**In search of the right biaxial strain in the (0001) plane: the volume per atom of InAlN2 (P3m1)**

Using PET-OMat-S in UPET 0.3.1, I looked for the biaxial strain in the (0001) plane at which the volume per atom of InAlN2 (P3m1) equals 13.52 Å³ to within 0.04 Å³. I could only run the calculations at 0, +1.5, +3 and +4.5 %, so the answer has to come from those settings.

At 0 %, the result is 13.26 Å³. So far the value was too low. It is well established that stretching a crystal usually gives it more volume, so the next setting to try was +1.5 %, and it gave 13.54 Å³. So +1.5 % does it, giving 13.54 Å³. The search needed two runs. Interpolated between the runs, the point of exactly 13.52 Å³ comes at about +1.39 %.